# Finding the share of Sc replaced by Y that gives CuScO2 (R-3m) a target volume per atom

Aim: find the share of Sc replaced by Y at which CuScO2 (R-3m) has a volume per atom of 15.3 Å³, within 0.1 Å³, using HSE06 in the unnamed plane-wave code. We can run at 0, 33.3, 66.7 and 100 % only.

First run at 66.7 %: 14.4 Å³. The result is too low. To find the direction, a second run is made at 0 %, which gives 12.8 Å³. That step went the wrong way, so the next run is at 100 %: 15.3 Å³. That is close enough to the target of 15.3 Å³, and the search stops after three runs.